Calculations with PBEsol in Quantum ESPRESSO are used, one candidate at a time, to find which of 9 crystals of space group Imm2 has a band gap of 3.30 eV to within 0.05 eV.

The mean atomic mass is already known for every candidate and is listed below.

```
candidate  mean atomic mass (u)
YGaCu2O4                  43.71
AlIn4Sb5                 109.51
Si3SnO8                   27.58
Al2InSb3                  89.01
RuRe3                    164.93
AlCo2Cu2                  54.39
HfTiW2Mo2                130.99
BaSrPdO3                  63.23
Al3SbAs2                  58.76
```

Among crystals of space group Imm2, a higher mean atomic mass has mostly gone with a smaller band gap in earlier results, and the choice of candidates follows this.

Starting with Al2InSb3, the calculation gives 0.77 eV. Since the value is too low, a crystal with a lower mean atomic mass is chosen next. This is Si3SnO8, with 27.58 u, and it gives 3.29 eV. The tolerance is satisfied, which identifies this crystal as the one the search was looking for.